We look for a crystal with an effective hole mass of 0.123 mₑ, give or take 0.030 mₑ, among 11 crystals that contain tellurium. Each candidate is calculated in turn with PBE+D4 in CP2K 2026.2.

From earlier calculations, the minimum direct gap of each candidate is already known. The values are listed below.

| candidate | minimum direct gap (eV) |
|---|---|
| ZnCdTeSe (Pmm2) | 0.593 |
| Ga4TeSeS2 (R3m) | 0.311 |
| MgZn3CdTe5 (R3m) | 0.924 |
| Li2Te (antifluorite) | 3.258 |
| Sb4TeSeS2I4 (Pm) | 1.067 |
| Zn3CdHgTe5 (Cm) | 0.526 |
| ZnCd3Te2Se2 (Pm) | 0.388 |
| Ga2TeSe (P-3m1) | 0.303 |
| Na4SrTe2F2 (P4/mmm) | 0.729 |
| CdTe (wurtzite) | 0.725 |
| Al4TeSeS2 (R3m) | 1.128 |

Among crystals that contain tellurium, a larger minimum direct gap mostly goes with a larger effective hole mass, according to earlier results. This guided which candidate to try next.

The search begins with ZnCdTeSe. Its effective hole mass is 0.160 mₑ.

Since the value is too high, the next choice is Zn3CdHgTe5, with a smaller minimum direct gap of 0.526 eV. Its result is 0.120 mₑ.

Since this crystal meets the target, we stop here.